Task: among 14 films with (11-20) faces, find one with a surface energy of 2.094 J/m², within 0.070 J/m². Each candidate is calculated in turn with PBEsol in GPAW 26.7.0.

The mean nearest-neighbour distance of every candidate is known from earlier calculations. Here they are.

```json
[
  {"candidate": "ZnCdHgTe3(11-20)", "crystal structure": "P3m1", "film": "4.5 Å", "mean nearest-neighbour distance (Å)": 2.65},
  {"candidate": "K4TeSe(11-20)", "crystal structure": "R-3m", "film": "11.1 Å", "mean nearest-neighbour distance (Å)": 3.26},
  {"candidate": "InTlS2(11-20)", "crystal structure": "P6_3/mmc", "film": "7.7 Å", "mean nearest-neighbour distance (Å)": 2.65},
  {"candidate": "CoNiSi4(11-20)", "crystal structure": "R-3m", "film": "5.7 Å", "mean nearest-neighbour distance (Å)": 2.30},
  {"candidate": "ZrTiC2(11-20)", "crystal structure": "R-3m", "film": "9.6 Å", "mean nearest-neighbour distance (Å)": 2.12},
  {"candidate": "BeGeAs2(11-20)", "crystal structure": "P3m1", "film": "3.8 Å", "mean nearest-neighbour distance (Å)": 2.23},
  {"candidate": "Al2BAs3(11-20)", "crystal structure": "P3m1", "film": "5.7 Å", "mean nearest-neighbour distance (Å)": 2.21},
  {"candidate": "AlInO3(11-20)", "crystal structure": "R3m", "film": "11.4 Å", "mean nearest-neighbour distance (Å)": 1.90},
  {"candidate": "SrGe2(11-20)", "crystal structure": "CdI2 type", "film": "4.1 Å", "mean nearest-neighbour distance (Å)": 2.73},
  {"candidate": "ZnSnN2(11-20)", "crystal structure": "P3m1", "film": "6.8 Å", "mean nearest-neighbour distance (Å)": 1.97},
  {"candidate": "BaTiSe3(11-20)", "crystal structure": "P3m1", "film": "4.5 Å", "mean nearest-neighbour distance (Å)": 2.50},
  {"candidate": "SiSnC2(11-20)", "crystal structure": "R3m", "film": "6.6 Å", "mean nearest-neighbour distance (Å)": 1.90},
  {"candidate": "MgCdTe2(11-20)", "crystal structure": "P3m1", "film": "4.6 Å", "mean nearest-neighbour distance (Å)": 2.73},
  {"candidate": "AlInTeC(11-20)", "crystal structure": "R3m", "film": "5.8 Å", "mean nearest-neighbour distance (Å)": 2.16}
]
```

Earlier results for films with (11-20) faces show that a larger mean nearest-neighbour distance mostly goes with a lower surface energy. We use this to choose. Start with BeGeAs2(11-20). The result is 0.643 J/m². The result is below the target. We pick a crystal with a smaller mean nearest-neighbour distance. This is SiSnC2(11-20), at 1.90 Å. It gives 2.048 J/m². This is the crystal we were looking for.